Which of 14 crystals of the CsCl type has an elastic constant C11 of 102 GPa, within 9 GPa? Runs with CHGNet 0.3.0 in the chgnet package test one candidate at a time. The mean nearest-neighbour distance of every candidate is known from earlier calculations:

```
candidate,mean nearest-neighbour distance (Å)
ScGa,2.900
ZnCu,2.562
LuMg,3.231
AlRh,2.603
LiIn,2.944
ZrZn,2.889
MnNi,2.525
YMg,3.293
LiPb,3.083
MnAu,2.791
YAu,3.128
CoGe,2.513
AlIr,2.612
VFe,2.500
```

Earlier results for crystals of the CsCl type show a trend. Those with a larger mean nearest-neighbour distance mostly have a lower elastic constant C11. This guides the choice of candidates.

Start with CoGe. The run gives 251 GPa. Above the target. Next candidate: ScGa, with a larger mean nearest-neighbour distance of 2.900 Å. Result: 69 GPa. A straight line through the last two results puts the target at a mean nearest-neighbour distance of about 2.830 Å. Closest among those left is MnAu (2.791 Å), which gives 108 GPa. The result is within the tolerance. This crystal is the answer. The search took three runs.